To find the strain along [11-20] under uniaxial stress that brings the transverse strain of Ta5MoC3N3 (P3m1) to 0.22 %, within a tolerance of 0.05 %, a sequence of LDA calculations was run with SIESTA. In practice this question can only be addressed at -2, -1, +1 and +2 %, since these are the only settings at which runs are possible.

The first run, at -2 %, gives 0.49 %.

The result so far was too high, and since a crystal that is stretched in one direction usually shrinks across it, the next run used -1 %, which gave 0.24 %. This value is within the tolerance of the target, so no further runs were needed, and the search was complete after two runs.